### Dependence of the mean nearest-neighbour distance of Sr2AlIn2Pb (P3m1) on the strain along [1-100] under uniaxial stress

Calculations with PBE, performed in VASP 6.6.1, are used to find the strain along [1-100] under uniaxial stress at which Sr2AlIn2Pb (P3m1) has a mean nearest-neighbour distance of 3.1281 Å, allowing a deviation of 0.0007 Å. Calculations are available only at the settings 0, +1.2, +2.4 and +3.6 %.

At 0 %, the first calculation yields 3.1145 Å.
At this stage the value was too low. It is known that stretching a crystal usually moves its atoms apart. The search therefore turned to +2.4 %, and the result was 3.1246 Å.
A straight line through the last two runs reaches the target at about +3.2 %. The nearest available setting is +3.6 %, which gives 3.1282 Å.
The result falls within the tolerance, which ends the search after three runs.